### Finding a crystal with a given density of states near the Fermi level among crystals with the antifluorite structure

We want a crystal among 11 crystals with the antifluorite structure whose density of states near the Fermi level is 0.31 states/eV per atom to within 0.01 states/eV per atom. Each candidate is calculated separately with WC in FLEUR. The calculations start from structures that had already been relaxed with r2SCAN. Known values of mean atomic mass for all candidates:

```
candidate  mean atomic mass (u)
Ga2Au                     112.1
Al2Rh                      52.3
Ga2Pd                      82.0
Al2Ni                      37.6
Al2Ir                      82.1
Al2Pt                      83.0
Al2Au                      83.6
Al2Co                      37.6
Al2Pd                      53.5
In2Pd                     112.0
Al2Cu                      39.2
```

Earlier calculations on crystals with the antifluorite structure show mean atomic masses and densities of states near the Fermi level mostly moving in opposite directions: a higher mean atomic mass tends to come with a lower density of states near the Fermi level. The search relies on this. For Al2Pd, the first candidate, the calculated density of states near the Fermi level is 0.39 states/eV per atom. The value is too high. Moving to a higher mean atomic mass, we take Ga2Pd, whose mean atomic mass is 82.0 u, and obtain 0.38 states/eV per atom. The result lies above the target. A crystal with a higher mean atomic mass comes next, In2Pd (112.0 u), and gives 0.39 states/eV per atom. The result for In2Pd moved away from the target, against the rule of thumb, so the mean atomic mass is not all that counts. The search continues. To bring the value down, the next choice has a higher mean atomic mass: Ga2Au, with 112.1 u, giving 0.31 states/eV per atom. With this result, the crystal fits the target of 0.31 states/eV per atom, and no further candidates are needed. The search took four runs.